# Biaxial strain in the (0001) plane needed to reach a target density in GaInSbN (R3m)

We look for the biaxial strain in the (0001) plane at which the density of GaInSbN (R3m) equals 5.84 g/cm³, allowing a tolerance of 0.01 g/cm³. The answer comes from calculations with MACE-MPA-0 in MACE. Calculations are available only at the following settings: 0, +0.8, +1.6 and +2.4 %.

A first calculation at 0 % yields 5.98 g/cm³. The value so far is too high. Since stretching a crystal usually lowers its density, the next setting to try is +0.8 %, which gives 5.92 g/cm³. Drawing a straight line through the last two points gives about +1.87 % for the target. The nearest setting we can use is +1.6 %. It gives 5.86 g/cm³. The direction was right but the step too short. A run further on, at +2.4 %, gives 5.80 g/cm³. The target of 5.84 g/cm³ lies between the results for +1.6 % and +2.4 %, which are neighbouring settings, but neither result is within the tolerance. The closer of the two is +1.6 %, at 5.86 g/cm³. A straight line between the two results reaches the target at about +1.87 %.